Among 10 crystals of space group Cm, we seek one whose bulk modulus is 42 GPa, to within 4 GPa. Runs in SevenNet 0.13.0 with SevenNet-l3i5+D3(BJ) give the bulk modulus candidate by candidate. The formation energy of each candidate is known from earlier calculations and appears below.

| candidate | formation energy (eV/atom) |
|---|---|
| MgZn4CdO6 | -1.57 |
| AlGa2As3N6 | -0.24 |
| AlIn3Sb4 | -0.05 |
| Al4SbAs3 | -0.32 |
| In2Cd3SnO8 | -1.35 |
| BiSb5Te7Se2 | -0.18 |
| Al2GaB3N6 | -0.87 |
| Sc2AlGaSe6 | -1.12 |
| Bi2Sb2Te5S | -0.23 |
| Al3In5As4P4 | -0.29 |

For crystals of space group Cm, earlier results link a higher formation energy to a lower bulk modulus in most cases. The search uses this to pick candidates. For Al3In5As4P4, the first candidate, the calculation gives 62 GPa. The result exceeds the target. We move to a higher formation energy and pick AlIn3Sb4 (-0.05 eV/atom), which gives 44 GPa. The candidate AlIn3Sb4 meets the target with 44 GPa, after two runs.